Among 11 crystals of space group Pm, one with a longitudinal speed of sound of 7.1 km/s within 0.1 km/s is searched for. Each candidate is calculated in turn with PET-OMat-S using UPET. The candidates are listed with their known mean atomic mass.

| candidate | mean atomic mass (u) |
|---|---|
| MgMnCu4Si2S8 | 40.38 |
| Mg3ZnTe2SeS | 63.07 |
| CoNi3Si3Ge | 48.99 |
| Fe3Ni5PdPt3 | 96.06 |
| ZrHf4Ti2IrSi8 | 82.36 |
| HfTiV2Si4 | 55.07 |
| MnRhB2P2 | 40.24 |
| Al8As5P3 | 42.71 |
| Sn6Pb2Te2Se5S | 113.05 |
| Ta2WMoP4 | 95.70 |
| ZrHfW2Si4 | 93.72 |

For crystals of space group Pm, earlier calculations indicate that the longitudinal speed of sound is mostly lower where the mean atomic mass is higher. Candidates are selected with this in mind.

A longitudinal speed of sound of 5.5 km/s is obtained for ZrHfW2Si4, the first candidate.

Since the value is too low, HfTiV2Si4 is calculated next for its lower mean atomic mass of 55.07 u. The result is 6.7 km/s.

From a straight line through the two latest results, a mean atomic mass of about 42.19 u is expected. Of the remaining crystals, Al8As5P3 (42.71 u) is nearest, giving 6.4 km/s.

Contrary to the rule of thumb, Al8As5P3 lies further from the target, which shows that the mean atomic mass alone does not decide. The search goes on. Since the value is too low, MnRhB2P2 is calculated next for its lower mean atomic mass of 40.24 u. The result is 7.1 km/s.

This matches 7.1 km/s within the tolerance, so the search is concluded with this crystal.